To find which of 10 crystals of space group P4/mmm has a mean nearest-neighbour distance of 2.29 Å within 0.02 Å, I calculated the mean nearest-neighbour distance for one candidate at a time with SevenNet-l3i5 in SevenNet.

Here are the candidates with their mean atomic mass, which is known beforehand.

| candidate | mean atomic mass (u) |
|---|---|
| HfNbCN | 74 |
| AgRh | 105 |
| NbSe2F | 67 |
| Ca2TiRuO6 | 33 |
| HfTaO4 | 71 |
| Ba2CdHgO4 | 81 |
| AlCuRh2 | 74 |
| Ga2Ru | 80 |
| Ga2FePt | 98 |
| Ba2HfCrO6 | 60 |

For crystals of space group P4/mmm, previous results suggest that the mean atomic mass and the mean nearest-neighbour distance tend to rise together. So a candidate with a higher mean atomic mass is likely to have a larger mean nearest-neighbour distance as well.

Starting with AgRh, the result is 2.73 Å. We are above the target, so I chose NbSe2F, which has a lower mean atomic mass (67 u). The calculation gives 2.30 Å. So this crystal is the one, found after two runs.